## Screening crystals of space group P2/m by degree of spin polarisation near the Fermi level

The question was which of 10 crystals of space group P2/m has a degree of spin polarisation near the Fermi level of 61.1 %, within 2.0 %. The degree of spin polarisation near the Fermi level had to be calculated with WC in SIESTA for one candidate at a time. All structures had first been relaxed with PBEsol, and the calculations were made on those.

The table below lists the mean atomic mass of each candidate, which was known beforehand:

```
candidate  mean atomic mass (u)
CoCu                         61
MnMoB8                       24
MnCrB8                       19
MnWB8                        33
ZrTiCr2N4                    37
MnFeB8                       20
Co2AgPd                      83
TiCr2MoN4                    38
Fe5CoNi4                     57
HfTiCr2N4                    48
```

Among crystals of space group P2/m, a higher mean atomic mass has mostly gone together with a higher degree of spin polarisation near the Fermi level in earlier results, and this guided the search. The search began with MnCrB8, which gave 33.2 %. That is too low, so I took a crystal with a higher mean atomic mass next: TiCr2MoN4, with a mean atomic mass of 38 u. It gave 25.0 %. With TiCr2MoN4 the result moved the wrong way, contrary to expectation from the mean atomic mass. Other factors evidently play a part, and I carried on with the search. To bring the value up, the next crystal needed a higher mean atomic mass. I took CoCu, with 61 u, and the result was 60.4 %. That result identifies the crystal I was looking for, and no further candidates were examined.